Which pressure gives Al2GaSb3 (P3m1) a maximum zone-centre phonon frequency without LO shift of 328.5 cm⁻¹? A deviation of up to 1.0 cm⁻¹ is accepted. The maximum zone-centre phonon frequency without LO shift is calculated with PBEsol in VASP. The choice of setting is limited to 0, 1, 2, 3 and 4 GPa.

At 0 GPa, the result is 322.2 cm⁻¹. The result is too low, and the first run sat at the edge of the range. So only one direction is left. Running 1 GPa gives 328.9 cm⁻¹. This meets the target, 328.5 cm⁻¹, within the tolerance. The search took two runs. For exactly 328.5 cm⁻¹, interpolation suggests about 0.94 GPa.